Target: a Fermi velocity of 9.53 ×10⁵ m/s, within 0.20 ×10⁵ m/s, among 12 crystals that contain antimony. Candidates are calculated one at a time with LDA in GPAW.

The mean nearest-neighbour distance of each candidate is known from earlier calculations:

| candidate | mean nearest-neighbour distance (Å) |
|---|---|
| GaSb (NiAs type) | 2.835 |
| MgPtSb (half-Heusler) | 2.692 |
| MgAuSb (half-Heusler) | 2.767 |
| NiSb (zinc blende) | 2.402 |
| NbSbBr (P3m1) | 2.706 |
| GaSb (CsCl type) | 3.038 |
| Cu3Sb (Fm-3m) | 2.626 |
| PdSb (NiAs type) | 2.717 |
| Li2PdSb (F-43m) | 2.697 |
| ZnPtSb2 (P-3m1) | 2.643 |
| Au2BiSb (P4/mmm) | 2.798 |
| B2SbN (P3m1) | 1.764 |

Earlier results for crystals that contain antimony show that those with a larger mean nearest-neighbour distance mostly have a higher Fermi velocity. This guides the choice of candidates.

First candidate: NiSb. Its Fermi velocity is 7.28 ×10⁵ m/s. That is too low. Next comes a crystal with a larger mean nearest-neighbour distance: Li2PdSb, at 2.697 Å. It gives 8.31 ×10⁵ m/s. Below target. GaSb (NiAs type), whose mean nearest-neighbour distance is larger at 2.835 Å, gives 9.45 ×10⁵ m/s. This crystal is the one sought. Search complete.